Target: a density of states near the Fermi level of 1.00 states/eV per atom, within 0.03 states/eV per atom, among 11 films that contain palladium. Candidates are computed one by one using r2SCAN in the unnamed code. Earlier calculations give the mean nearest-neighbour distance of each candidate:

| candidate | crystal structure | film | mean nearest-neighbour distance (Å) |
|---|---|---|---|
| MgZnPd2(101) | – | 9 Å, Mg at the surface | 2.60 |
| Pd3Te4S2(10-10) | – | 11 Å, S at the surface | 2.56 |
| GaNiPdAs(010) | Pmn2_1 | 11.3 Å | 2.40 |
| NiPdGe(001) | P4/nmm | 18.6 Å | 2.41 |
| Fe3Co5Pd2(110) | – | 10 Å, Pd at the surface | 2.40 |
| Ti2Pd(101) | I4/mmm | 14.7 Å | 2.68 |
| PdAsSe(110) | – | 9 Å, Se at the surface | 2.41 |
| Ta8Pd(100) | I4/mmm | 9.6 Å | 2.77 |
| TiPdSi2(010) | Pmc2_1 | 9.5 Å | 2.42 |
| TaPd8(100) | I4/mmm | 4.1 Å | 2.65 |
| ThPd(001) | Pnma | 14.5 Å | 2.92 |

Earlier results for films that contain palladium show that those with a larger mean nearest-neighbour distance mostly have a higher density of states near the Fermi level, which guides the choice.

The first candidate is PdAsSe(110), with a density of states near the Fermi level of 0.42 states/eV per atom. Too low. Next is Ti2Pd(101), with the larger mean nearest-neighbour distance of 2.68 Å, giving 0.86 states/eV per atom. By a straight line through the last two results, the target lies at a mean nearest-neighbour distance of about 2.77 Å. The closest remaining crystal, Ta8Pd(100) (2.77 Å), gives 0.99 states/eV per atom. The result is within tolerance, so this is the crystal sought, and the search ends after three runs.